Finding the pressure at which SnO (Cmc2_1) reaches a chosen band gap

We wish to determine the pressure that brings the band gap of SnO (Cmc2_1) to 1.82 eV, to within 0.03 eV. The calculations are made in GPAW 26.7.0 with HSE06@PBE. The crystal structures used here had previously been relaxed with rev-vdW-DF2. Only the settings 0, 2, 4 and 6 GPa are available for the calculations.

To begin with, we try 0 GPa, and the result is 2.09 eV. Since the first run sat at the edge of the available settings and its value was too high, the remaining settings all lie on one side. Of these, 2 GPa is tried next and gives 1.83 eV. This lies within the tolerance, and we stop the search at this point.